Finding the biaxial strain in the (100) plane at which AlAgTe2 (I-42d) reaches a set density

Calculations with r2SCAN in VASP determine at which biaxial strain in the (100) plane the density of AlAgTe2 (I-42d) reaches 5.20 g/cm³, to within 0.01 g/cm³. No setting other than -3, -1.5, 0, +1.5 and +3 % can be run.

A first calculation at +3 % returns 5.17 g/cm³. The value so far is too low. Since stretching a crystal usually lowers its density, the next run uses 0 %, which gives 5.28 g/cm³. By a linear estimate the target lies at about +2.2 %. The run at +1.5 %, the nearest setting, gives 5.22 g/cm³. Between +1.5 % and +3 % the result crosses 5.20 g/cm³, yet neither setting falls within tolerance. The nearer of the two is +1.5 %, giving 5.22 g/cm³. Interpolating linearly between them gives about +2.1 % for the target.

For reference, the full set of runs follows in chronological order.

| strain (%) | density (g/cm³) |
|---|---|
| 3 | 5.17 |
| 0 | 5.28 |
| 1.5 | 5.22 |